Finding a crystal with a given band gap among crystals with the half-Heusler structure

It was to be found which of 8 crystals with the half-Heusler structure reaches a band gap of 4.46 eV, within 0.10 eV. For this, the candidates were calculated one at a time with rSCAN, using VASP. From earlier calculations, the following values of formation energy are available for the candidates:

| candidate | formation energy (eV/atom) |
|---|---|
| TiPtGe | -0.958 |
| VRuSi | -0.296 |
| HfPtGe | -1.071 |
| ZrNF | -2.670 |
| TiRuSb | -0.531 |
| TiNiSb | -0.558 |
| TiNF | -2.130 |
| HfNF | -2.732 |

For crystals with the half-Heusler structure, a higher formation energy has been found in earlier results to go mostly with a smaller band gap. The choice was guided by this.

For VRuSi, the first candidate, the band gap came out as 0.00 eV. Too low, so the search moved to a lower formation energy, choosing ZrNF at -2.670 eV/atom. It gave 3.63 eV. Too low a result was obtained, and the next candidate, HfNF, was picked for its lower formation energy of -2.732 eV/atom. Its result is 4.41 eV. This crystal is therefore the one that was looked for, and the search was ended there.